### Among crystals that contain nitrogen, a crystal with the wanted density

One candidate at a time, RPBE calculations in VASP give the density of 11 crystals that contain nitrogen, with the aim of reaching 7.121 g/cm³ within 0.200 g/cm³. The following table lists the candidates and their mean atomic masses, which are already known.

| candidate | mean atomic mass (u) |
|---|---|
| Sc3In2N5 (I4/mmm) | 43 |
| Sc2CN (R-3m) | 29 |
| WPN (P3m1) | 76 |
| Ge2N2O (Cmc2_1) | 38 |
| ZrHfN2 (P-6m2) | 74 |
| TaBiN2Cl2 (Cmmm) | 81 |
| B2PN (P3m1) | 17 |
| Si2GeN4 (I-42d) | 26 |
| VMoN2 (P-6m2) | 44 |
| TaNb3N4 (C2) | 64 |
| TiMoN (P3m1) | 53 |

The search is guided by earlier results for crystals that contain nitrogen, in which those with a higher mean atomic mass mostly also have a higher density.

The search starts with Si2GeN4, which gives a density of 4.144 g/cm³.

The result lies below the target. The next candidate therefore has a higher mean atomic mass: TiMoN, at 53 u, which gives 6.982 g/cm³.

This is the crystal sought, since its result meets the target of 7.121 g/cm³.